The target is a band gap of 1.112 eV for BAs (zinc blende), with a tolerance of 0.009 eV. Runs with PBEsol in SIESTA 5.4.2 are made at different values of the shear strain between [001] and [110] until it is met. Runs can be carried out at 0, +1.12, +2.25 and +3.38 %, and at no other setting.

A first run at 0 % gives 1.298 eV. The opening run, at an outermost setting, returned a value above the target. All remaining candidates lie on one side of it. The search continues with +1.12 %, which gives 1.248 eV. Drawing a straight line through the two latest points places the target near +4.2 %. The run is made at +3.38 %, the nearest available setting, and gives 1.114 eV. This lies within the tolerance of the target, and the search ends.